We want the elastic constant C44 of HfCo2Si2 (I4/mmm) to be 124.9 GPa, give or take 0.6 GPa. The setting we change is the pressure. Each run is a PBEsol calculation in VASP. Keep the available settings in mind. They are 0, 2, 4 and 6 GPa, and nothing in between.

First run: at 0 GPa, we get 120.5 GPa.

The first run sat at one end of the settings, and the value was too low. There is nowhere to go but the other way. So the next run uses 2 GPa, which gives 124.5 GPa. That is within the tolerance, so the search stops here.